The question here is at which biaxial strain in its plane the mean nearest-neighbour distance of YZrCl2 (single layer) reaches 2.708 Å, within 0.001 Å. Calculations with PET-MAD-S 1.6 in UPET are used to answer it. Calculations are available only at the following settings: 0, +1.2, +2.4 and +3.6 %.

We begin at +3.6 % and obtain 2.713 Å. With the result too high, we can rely on a simple physical fact: stretching a crystal usually moves its atoms apart. The setting that this suggests next is +2.4 %, and it gives 2.708 Å. Since this agrees with 2.708 Å within the tolerance, the search is complete after two runs.